The biaxial strain in the (0001) plane required for SrPbF4 (R-3m) to have a strain normal to the plane of 1.668 %, within a tolerance of 0.200 %, is found through a series of PBE calculations in VASP. Calculations are available only at the settings -2, -1, +1 and +2 %.

The first run, at +2 %, gives -1.971 %. It is known that a crystal that is stretched in a plane usually gets thinner across it. As the result so far is too low, the search moves to +1 %, where the value is -1.006 %. By a linear estimate through the last two points, the target lies at about -1.8 %. The next run therefore uses -2 % and gives 2.119 %. The runs at -2 % and +1 % enclose the target. An intermediate setting, -1 %, gives 1.035 %. No available setting meets the target within the tolerance. The target of 1.668 % lies between the results for the neighbouring settings -2 % and -1 %, but neither result is close enough. The nearest is -2 %, with 2.119 %, and a linear interpolation between the two reaches the target at about -1.6 %.